## Which of the crystals of three elements has the wanted minimum optical phonon frequency?

Our aim was to find a candidate among 12 crystals of three elements with a minimum optical phonon frequency within 6.00 cm⁻¹ of 122.02 cm⁻¹. The calculations were done one crystal at a time in VASP 6.6.1 with PBEsol.

For each candidate, the volume per atom is known from previous calculations:

| candidate | volume per atom (Å³) |
|---|---|
| TiVGe (P4/nmm) | 14.64 |
| Al4PN3 (Pm) | 12.49 |
| AgBiO2 (P6_3/mmc) | 18.14 |
| NiAg5Sn2 (Pmmn) | 17.16 |
| BaAl2C2 (P-3m1) | 15.00 |
| TiNiSi4 (R-3m) | 14.45 |
| HfGaPd2 (Heusler) | 15.89 |
| Ru2SiGe (P4/mmm) | 12.92 |
| TiAlC2 (R-3m) | 9.80 |
| Ta2NbMo3 (P4/mmm) | 16.32 |
| Rb2PtGe2 (P-3m1) | 41.01 |
| ZrHf3O8 (Amm2) | 10.87 |

Our choice was guided by earlier results for crystals of three elements, where those with a larger volume per atom mostly have a lower minimum optical phonon frequency.

The first candidate is NiAg5Sn2, and its minimum optical phonon frequency comes out as 36.70 cm⁻¹. That falls short of the target. Moving to a smaller volume per atom, we tried TiAlC2 at 9.80 Å³, which gives 224.72 cm⁻¹. From a straight line through the last two results, the target lies at a volume per atom of about 13.82 Å³. The nearest candidate left is TiNiSi4, with 14.45 Å³, giving 157.92 cm⁻¹. The linear estimate from the last two results is a volume per atom of about 16.95 Å³. We chose Ta2NbMo3, the nearest of those left at 16.32 Å³, and got 73.56 cm⁻¹. This is lower than we want, so we went to BaAl2C2, whose volume per atom of 15.00 Å³ is smaller. We get 90.59 cm⁻¹. Since this is too low, the next candidate should have a smaller volume per atom. We chose TiVGe (14.64 Å³) and got 124.92 cm⁻¹. This crystal fits the target of 122.02 cm⁻¹, and the search ends after six runs.